At which share of Nb replaced by Ta does the formation energy of LiNbGeO5 (Pnma) come to -2.25 eV/atom, within 0.01 eV/atom? We answered this with SevenNet-l3i5 calculations in SevenNet. Only 0, 25, 50, 75 and 100 % are available as settings for the runs.

The run at 0 % gives -2.18 eV/atom.
An extreme setting was tried first. It gave a value that was too high, which left settings on one side only. The second run, with 25 %, gave -2.22 eV/atom.
A straight line through the last two runs points to about 44 %. The run at 50 %, the nearest setting, gives -2.25 eV/atom.
The result is close enough to -2.25 eV/atom, so no further runs were needed.

Each run from the steps above is given in the table below, in the order performed.

```
share replaced (%)  formation energy (eV/atom)
0                                        -2.18
25                                       -2.22
50                                       -2.25
```